The biaxial strain in the (001) plane at which the strain normal to the plane of SiSn2Pb (Pmm2) equals 0.7 % within 0.2 % is sought. Calculations are carried out with PBE in GPAW 26.7.0. The available settings are limited to -1.5, -0.75, +0.75 and +1.5 %, and no runs are possible at other values.

Starting at +0.75 %, the first result is -0.7 %. The value obtained so far is too low. Since a crystal that is stretched in a plane usually gets thinner across it, the next run is made with -0.75 %, which gives 0.7 %. This result is accepted as within the tolerance, and the search is concluded.